The task was to find which of 8 crystals of space group P4/mmm had a volume per atom of 27.95 Å³, within 0.60 Å³. The volume per atom was calculated with PBEsol in Quantum ESPRESSO 7.5 for one candidate at a time. The mean atomic mass of each candidate was already known and is listed in the following table.

| candidate | mean atomic mass (u) |
|---|---|
| La6InHgC2 | 117 |
| SrCaF4 | 34 |
| HfFe2W | 119 |
| VCdSeO2 | 55 |
| Sr2TaRuO6 | 55 |
| Hg3PbTe3Se | 159 |
| AuPd | 152 |
| Mn3NiO | 48 |

For crystals of space group P4/mmm, earlier results had shown that a higher mean atomic mass mostly went with a larger volume per atom. The next candidate was chosen with this in mind.

The first candidate was SrCaF4, with a calculated volume per atom of 14.57 Å³. To bring the value up, a candidate with a higher mean atomic mass was needed. The choice was AuPd, at 152 u, and its result was 15.72 Å³. Because the result was too low, the search turned to a higher mean atomic mass. Hg3PbTe3Se, with a mean atomic mass of 159 u, gave 27.59 Å³. Hg3PbTe3Se met the target with 27.59 Å³, after three runs.